This search looks for the pressure that gives ScInO3 (P6_3/mmc) a band gap of 2.156 eV ± 0.007 eV. The runs are made with PBEsol in VASP 6.6.1. Results can be obtained at 0, 1.5, 3, 4.5 and 6 GPa only.

A first calculation at 0 GPa yields 2.015 eV. At the extreme setting of the first run, the value is too low. This leaves settings on one side only. The search moves to 3 GPa. It gives 2.090 eV. A straight line through the last two runs reaches the target near 5.6 GPa. The nearest available setting is 6 GPa, which gives 2.157 eV. The result is close enough to the target. No further runs are needed.